**The band gap across crystals that contain chlorine and the crystal closest to a target**

Out of 17 crystals that contain chlorine, we want the one with a band gap of 8.2 eV, within 0.2 eV. Candidates are calculated in turn with G0W0@PBE, using VASP 6.6.1. The crystal structures were relaxed beforehand with r2SCAN, a different method from the one used here. The mean atomic mass of each candidate is already known and listed here.

```
candidate           mean atomic mass (u)
In2BrCl (Amm2)                     86.25
Cs2TeCl6 (Fm-3m)                   67.35
Na3ClO (Pm-3m)                     24.08
Li5PS4Cl2 (Amm2)                   22.07
Rb2SnCl6 (Fm-3m)                   55.82
RbCl (rock salt)                   60.46
Na2ClF (P4/mmm)                    25.11
CsNaYTlCl6 (F-43m)                 66.19
Na3LiCl4 (Pm-3m)                   27.21
CsRbNaYCl6 (F-43m)                 54.30
K2PdCl4 (P4/mmm)                   46.63
LiCl (wurtzite)                    21.20
RbKTiCl6 (F-43m)                   42.79
LiCl (rock salt)                   21.20
Li2ClF (P4/mmm)                    17.08
CsClO4 (F-43m)                     38.73
CaCdH2Cl2O2 (P3m1)                 32.18
```

In earlier results for crystals that contain chlorine, the band gap was mostly smaller where the mean atomic mass was higher. This tells us which candidate to try next.

The first candidate is CsRbNaYCl6, and its band gap comes out as 7.7 eV. Too low. We move to a lower mean atomic mass and take K2PdCl4, with 46.63 u, which gives 3.9 eV. K2PdCl4 went the wrong way despite its mean atomic mass. So mean atomic mass alone does not decide it, and the search goes on. Since that is too low, we choose Li2ClF, with a lower mean atomic mass of 17.08 u, and obtain 9.7 eV. Drawing a line through the last two points, the target sits near a mean atomic mass of 24.72 u. Na2ClF comes closest with 25.11 u and gives 8.7 eV. The linear estimate from the last two results is a mean atomic mass of about 29.12 u. Of those left, Na3LiCl4 is nearest at 27.21 u: 8.2 eV. That matches the target 8.2 eV within the tolerance, so this is the crystal we wanted.